## Maximum atomic spin moment of MnGa (P4/mmm) as a function of pressure

Calculations with LDA in Quantum ESPRESSO 7.5 are used to find the pressure at which MnGa (P4/mmm) attains a maximum atomic spin moment of 2.460 μB, to within 0.006 μB. The crystal structures were relaxed beforehand with PBE. Runs can be carried out at 0, 3, 6 and 9 GPa, and at no other setting.

The first run, at 9 GPa, gives 2.334 μB. The value from the first run, made at the end of the available range, is too low. The search accordingly moves to the settings that remain on one side, beginning with 3 GPa, which gives 2.414 μB.

The last two runs, joined by a straight line, point to roughly -0.4 GPa. At 0 GPa, the closest setting that can be used, the result is 2.462 μB. With the result inside the tolerance, the search is complete after three runs.